Calculations with r2SCAN, carried out in VASP, are used to find the share of As replaced by P at which LaPd2As2 (I4/mmm) has a lattice parameter b of 5.961 Å, to within 0.008 Å. At settings other than 0, 25, 50, 75 and 100 %, no runs could be done.

The search begins at 50 %, where the result is 6.018 Å. This value is too high. Since a single run does not indicate in which direction to proceed, a second run is made at 100 %. It gives 5.957 Å. The result therefore agrees with the target of 5.961 Å within the tolerance, and no further run is needed. Interpolation between the runs places a value of exactly 5.961 Å at about 96.7 %.